At which biaxial strain in the (001) plane does the mean nearest-neighbour distance of Sn7C (P-43m) come to 2.5013 Å? The answer is found by calculations with PBE in VASP 6.6.1. A deviation of up to 0.0010 Å is accepted. Calculations are restricted to the settings -4.5, -3, -1.5 and 0 %.

The starting setting is 0 %. The calculated value there is 2.5291 Å. The value so far is too high. Since stretching a crystal usually moves its atoms apart, the next setting is taken from the side this points to. That setting is -1.5 %. It gives 2.5208 Å. A straight line through the last two runs reaches the target at about -5.0 %. The nearest available setting is -4.5 %. The run at -4.5 % gives 2.5015 Å. The result is close enough to the target. The search finishes after three runs.